## Screening crystals of space group Pmm2 for a target formation energy

Sought among 12 crystals of space group Pmm2: a formation energy of 0.244 eV/atom, within 0.040 eV/atom. Candidates are calculated one at a time with PBEsol in VASP. The candidates with their known mean atomic mass:

| candidate | mean atomic mass (u) |
|---|---|
| Cu3SbP | 68.67 |
| Nb3Ge4Sn | 85.99 |
| Na4Mn4As3P | 47.29 |
| CaMnAsBr | 62.46 |
| KLiMn2O4 | 27.49 |
| Mn4Pb4As3P | 108.69 |
| AlGa2InAs2N2 | 57.39 |
| Al5NiCu2 | 40.09 |
| AlGa3Bi3As | 117.25 |
| Ta5Nb | 166.28 |
| CoPdAsP | 67.81 |
| CoNiRu2 | 79.94 |

For crystals of space group Pmm2, earlier results link a higher mean atomic mass mostly to a higher formation energy. The choice of candidates follows this.

Starting with Mn4Pb4As3P: formation energy -0.053 eV/atom.

Since the result falls short, the next pick has a higher mean atomic mass: AlGa3Bi3As at 117.25 u, yielding -0.005 eV/atom.

By a straight line through the last two results, the target lies near a mean atomic mass of 161.66 u. Ta5Nb, at 166.28 u, comes nearest and gives 0.229 eV/atom.

Match found after three runs: this crystal meets 0.244 eV/atom within tolerance.